We search 13 crystals that contain phosphorus for a maximum zone-centre phonon frequency without LO shift of 323.5 cm⁻¹, within 20.0 cm⁻¹, calculating one candidate at a time with PET-OMat-S in UPET 0.3.1.

From earlier calculations we already have the mean nearest-neighbour distance of each candidate, and we put them in a table.

| candidate | mean nearest-neighbour distance (Å) |
|---|---|
| Y2In3BP6 (Cm) | 2.41 |
| Li4PCl (R-3m) | 2.45 |
| Ga8As3P5 (Pm) | 2.40 |
| Y2MgP2Br2 (R3m) | 2.64 |
| CePd2P2 (I4/mmm) | 2.52 |
| Na6SbPTe8 (Amm2) | 2.87 |
| In2Au2SbAs2P (Pmm2) | 2.52 |
| In2SbP (P-4m2) | 2.68 |
| Al4As2PN (R3m) | 2.24 |
| TmNiP (half-Heusler) | 2.55 |
| LiRuP (P-62m) | 2.40 |
| CsRe2P2 (I4/mmm) | 2.68 |
| GaIn2As2P (Immm) | 2.69 |

For crystals that contain phosphorus, earlier results tell us something useful: when the mean nearest-neighbour distance is larger, the maximum zone-centre phonon frequency without LO shift is mostly lower. So we let the mean nearest-neighbour distance steer the search.

Our first calculation, for CePd2P2, gives a maximum zone-centre phonon frequency without LO shift of 400.4 cm⁻¹. That is too high, so we pick a crystal with a larger mean nearest-neighbour distance: Y2MgP2Br2, at 2.64 Å, which gives 373.4 cm⁻¹. The linear estimate from our last two results points to a mean nearest-neighbour distance of about 2.86 Å. We take Na6SbPTe8, nearest at 2.87 Å, and get 323.7 cm⁻¹. So this is the crystal we are looking for, and we stop after three runs.